The task is to find the biaxial strain in its plane that gives ReMoSe4 (single layer) a film height of 3.551 Å, to within 0.006 Å. The runs use PBEsol in VASP. Calculations are available only at the following settings: 0, +1, +2 and +3 %.

Starting at 0 %, the run gives 3.585 Å.

Starting at an extreme setting gave a value above the target. The remaining candidates therefore all lie on one side, and +2 % is tried next. The result is 3.509 Å.

The last two runs, joined by a straight line, point to about +0.9 %. The run at +1 %, the nearest setting, gives 3.550 Å.

The result is close enough to the target of 3.551 Å, and the search stops here.